Find, among 9 films with (10-10) faces, one with an ionisation energy of 5.66 eV within 0.10 eV. Each candidate is calculated in turn with PBE in GPAW. The structures had been relaxed beforehand with a different method, PBEsol. Start from band gap, known for each candidate from earlier calculations.

```
candidate         crystal structure                     film  band gap (eV)
InN(10-10)                 wurtzite                    6.1 Å           0.61
ZrSiC2(10-10)                P6_3mc                    8.5 Å           0.15
K2HfSb2S6(10-10)                P-3                    5.9 Å           0.92
AlP(10-10)                 wurtzite                   13.4 Å           1.74
ZnTe(10-10)                       –  11 Å, Te at the surface           1.74
CdSe(10-10)                wurtzite                    3.7 Å           1.73
Sr2MgH6(10-10)                P-3m1                   18.7 Å           1.66
InAs(10-10)                wurtzite                   14.9 Å           0.45
GaN(10-10)                        –   8 Å, Ga at the surface           1.72
```

Earlier results for films with (10-10) faces show that a larger band gap mostly goes with a higher ionisation energy. This guides the choice. Calculating InN(10-10) first yields an ionisation energy of 5.13 eV. This is too low, so a crystal with a larger band gap comes next: K2HfSb2S6(10-10), with a band gap of 0.92 eV. It gives 4.32 eV. The result for K2HfSb2S6(10-10) moved away from the target, against the rule of thumb, so band gap is not all that counts. The search goes on. To bring the value up, we choose a larger band gap. CdSe(10-10) has 1.73 eV and gives 5.54 eV. The result is below the target, so we move to a larger band gap and take AlP(10-10), at 1.74 eV. Result: 5.70 eV. This is the one looked for. It agrees with 5.66 eV within the tolerance.